This page tracks a search among 10 crystals of space group Cm that contain sulfur. The goal is a mean nearest-neighbour distance of 2.5412 Å, give or take 0.0100 Å. Candidates are calculated one by one with PBEsol in VASP. Each candidate comes with a known mean atomic mass, shown here.

| candidate | mean atomic mass (u) |
|---|---|
| Cd5SeS4 | 76.9 |
| Ag4TeSe3S2 | 86.0 |
| TiSeS | 53.0 |
| AlGaIn2S6 | 51.9 |
| Li4Nb4SO7 | 34.0 |
| BaAg2GeSe3S | 86.8 |
| Cu2SnS3 | 57.0 |
| Zn10TeSe8S | 72.3 |
| GeSn4Te2S3 | 89.9 |
| Al4Te2SeS | 59.3 |

Earlier results for crystals of space group Cm that contain sulfur show a trend. Those with a higher mean atomic mass mostly have a larger mean nearest-neighbour distance. We use this to guide the choice.

1. Candidate 1 is Zn10TeSe8S. It gives 2.4240 Å.
2. Too low. We move to a higher mean atomic mass and try Ag4TeSe3S2 (86.0 u). The result is 2.6468 Å.
3. A straight line through the last two points hits the target near a mean atomic mass of 79.5 u. The best remaining match is Cd5SeS4, at 76.9 u. Its result is 2.5356 Å.

This is the crystal the search was after. It took three runs to find it.